Tuning the volume per atom of Se (P3_221) by means of the biaxial strain in the (0001) plane

Target: a volume per atom of 24.75 Å³ for Se (P3_221), within 0.07 Å³. The setting varied is biaxial strain in the (0001) plane, and each run is carried out with PBE+D3(BJ) in VASP. The permitted settings are fixed at -2, -1, 0, +1 and +2 %, and no other values can be requested.

The search begins with a run at 0 %. The result is 24.43 Å³. At this point the result is too low. It is known that stretching a crystal usually gives it more volume, so the search moves to +1 %, obtaining 24.80 Å³. This lies within the tolerance, so the search ends.